Our aim was to identify, among 14 crystals of space group I-42d, a crystal with a band gap of 2.577 eV to within 0.090 eV. Each candidate's band gap was calculated in turn with PBEsol in VASP. The structures used here were relaxed beforehand with PBE. The following table lists the candidates together with their mean atomic mass, known in advance.

```
candidate,mean atomic mass (u)
CuSiP2,38.39
SnSe2,92.22
LiInTe2,94.24
ZnSnAs2,83.48
InAgSe2,95.16
SiSe2,62.01
ZnGeP2,49.99
Ga2BiSb,117.55
AuBS2,67.97
ZnBeO2,26.60
InAgS2,71.70
AgInTe2,119.47
AgBS2,45.70
InCuSe2,84.08
```

For crystals of space group I-42d, previous results indicate that the band gap tends to be smaller where the mean atomic mass is higher, and the choice of the next candidate followed this trend.

Our starting point was ZnGeP2, for which the calculation gave 1.074 eV.

As that fell short of the target, ZnBeO2 followed, a crystal with a lower mean atomic mass (26.60 u), and it gave 2.571 eV.

This is the crystal that was sought, so the search ended here after two runs.